Reaching a chosen strain normal to the plane in YSc4GaN6 (Cmmm) by adjusting biaxial strain in the (010) plane

At which biaxial strain in the (010) plane does the strain normal to the plane of YSc4GaN6 (Cmmm) reach 0.5 %, within 0.1 %? To answer this, calculations with PBEsol in the unnamed code are run at several settings. For this question we are restricted to runs at -1.6, -0.8, +0.8 and +1.6 %.

The search opens with a run at +0.8 %, and the result is −0.5 %. The result up to this point is too low. It is known that a crystal that is stretched in a plane usually gets thinner across it, so the setting has to be shifted accordingly, and with −0.8 % the calculation gives 0.5 %. This lies within the tolerance of the target, so the search ends here.